Search over pressure for a target density of FePd2Pt (Heusler)

Using VASP with PBEsol, we change the pressure for FePd2Pt (Heusler) until its density lies within 0.020 g/cm³ of 13.572 g/cm³. You can run the calculation at 0, 2, 4, 6 and 8 GPa, but at no other setting.

Starting point: 0 GPa, giving 13.436 g/cm³.

The value so far is too low. Since pressure raises the density, the next setting is 2 GPa, which gives 13.564 g/cm³. The result is close enough to 13.572 g/cm³, and the search ends here.